The question addressed here is which strain along [010] under uniaxial stress gives MoGeO5 (Pmn2_1) a volume per atom of 12.49 Å³, to within 0.02 Å³. Runs are carried out with PBEsol in VASP 6.6.1. The available runs are restricted to -1.5, 0, +1.5 and +3 %.

The first run, at 0 %, gives 12.24 Å³. It is known that stretching a crystal usually gives it more volume. With the present value too low, the search therefore moves to +1.5 %, which returns 12.36 Å³. A straight line through the last two runs reaches the target at about +3.1 %. The nearest available setting is +3 %, which gives 12.49 Å³. This falls within tolerance, so the search is complete after three runs.

For reference, the runs are summarised below in the sequence in which they were made.

| strain (%) | volume per atom (Å³) |
|---|---|
| 0 | 12.24 |
| 1.5 | 12.36 |
| 3 | 12.49 |